At what biaxial strain in the (110) plane does the mean nearest-neighbour distance of SiC (zinc blende) reach 1.906 Å, within 0.001 Å? Calculations with PBE in GPAW 26.7.0 answer this. The choice of setting is limited to 0, +1, +2 and +3 %.

The search starts at 0 %. The result there is 1.899 Å.
A value that is too low calls for a change of setting. It is known that stretching a crystal usually moves its atoms apart. This points to +2 %. With +2 %, the value is 1.911 Å.
A straight line through the last two runs reaches the target at about +1.2 %. The nearest available setting is +1 %. It gives 1.905 Å.
The search ends here, after three runs. The result is within the tolerance.